Which of 13 crystals of space group P-6m2 has a bulk modulus of 39.0 GPa, within 2.0 GPa? Calculations with rev-vdW-DF2 in CP2K answer this, one candidate at a time.

Earlier calculations provide the mean nearest-neighbour distance for every candidate, as collected below.

```
candidate  mean nearest-neighbour distance (Å)
HfTaSe4                                 2.6513
HfSiC2                                  2.0088
GeSiC2                                  1.8305
ScNbN2Cl2                               2.1616
TaWSe2S2                                2.5138
HfMoS4                                  2.4819
WMoTe2S2                                2.5911
TaMoS4                                  2.4424
Ba3Te2Se                                3.4456
TaWTe4                                  2.7898
WMoTe4                                  2.7568
ReSeS                                   2.4747
TaCdSe2                                 2.7001
```

Earlier results for crystals of space group P-6m2 show that those with a larger mean nearest-neighbour distance mostly have a lower bulk modulus. This guides the choice among the candidates. We begin with TaMoS4, for which the calculation gives 62.3 GPa. This is too high, so a crystal with a larger mean nearest-neighbour distance comes next: WMoTe4, whose mean nearest-neighbour distance is 2.7568 Å. It gives 38.9 GPa. With this value inside the tolerance, the crystal in question has been found.